There are 12 films with (11-20) faces to choose from. The target is an ionisation energy of 7.2 eV, with a tolerance of 0.1 eV. The candidates are calculated one after another with HSE06@PBE in GPAW 26.7.0. The atomic positions and cells were relaxed with PBEsol beforehand. The table below lists the band gap of each candidate. These values come from earlier calculations.

```
candidate         crystal structure                    film  band gap (eV)
Zn4TeSe2S(11-20)               P3m1                   4.0 Å           3.80
Al2AsP(11-20)                   R3m                  11.8 Å           1.75
Zn2Cd2S3O(11-20)                  –   8 Å, O at the surface           2.96
ZnHgS2(11-20)                  P3m1                   3.9 Å           3.24
LaAlH6(11-20)                  R-3m                  12.9 Å           3.27
Zn2TeS(11-20)                  P3m1                   8.1 Å           2.85
MgZnO2(11-20)                  R-3m                   4.5 Å           1.94
MgCd2S3(11-20)                 P3m1                   6.1 Å           3.15
AlGaSbAs(11-20)                   –  8 Å, Sb at the surface           1.03
CsBiClF5(11-20)                   –  8 Å, Cl at the surface           3.83
SiGe2(11-20)                   P3m1         5.9 Å, H-capped           2.14
MgCdS2(11-20)                  P3m1                   4.1 Å           3.91
```

Among films with (11-20) faces, a larger band gap mostly goes with a higher ionisation energy. This is known from earlier results. It helps us choose the next candidate.

1. The first crystal to be calculated is MgZnO2(11-20). It gives 5.7 eV.
2. The value lies below the target. A crystal with a larger band gap is therefore next. This is MgCd2S3(11-20), at 3.15 eV. The result is 6.7 eV.
3. A linear estimate from the last two results gives a band gap of about 3.75 eV. The closest remaining candidate is Zn4TeSe2S(11-20), at 3.80 eV. Its result is 6.6 eV.
4. The result for Zn4TeSe2S(11-20) moved away from the target, against the rule of thumb. So the band gap is not all that counts. The search continues. Since the value is too low, the search moves to a larger band gap. The next candidate is MgCdS2(11-20), with 3.91 eV. It gives 7.2 eV.

This crystal meets the target. No further candidates need to be checked.